### Finding a crystal with a set volume per atom among crystals of space group P-43m

This part of the report searches 10 crystals of space group P-43m for one with a volume per atom of 19.23 Å³, within 0.60 Å³, and the volume per atom of each candidate is calculated in turn with LDA in CP2K. The mean atomic mass of every candidate is already known and is listed in the table below.

```
candidate  mean atomic mass (u)
Si7C                      26.08
Zn4Se3S                   66.31
GaB3As4                   50.23
Ge3Sn5                   101.43
ScAl3N4                   22.74
GaIn3Sb4                 112.65
SiGe7                     67.06
Ga4AsN3                   49.48
Ge7C                      65.05
Cd4TeS3                   84.18
```

Among crystals of space group P-43m, previous results suggest that when the mean atomic mass is higher, the volume per atom is mostly larger too, so this relation was used to select candidates.

1. The first candidate is Cd4TeS3, whose volume per atom comes out as 26.48 Å³.
2. Because the last result is too high, GaB3As4 was taken next, as its mean atomic mass of 50.23 u is lower, and the calculation gives 15.33 Å³.
3. A linear estimate from the last two results places the target near a mean atomic mass of 62.10 u. Among the candidates left, Ge7C is closest at 65.05 u, and its result is 18.85 Å³.

This meets the target of 19.23 Å³ within the tolerance, so the search ends with this crystal after three runs.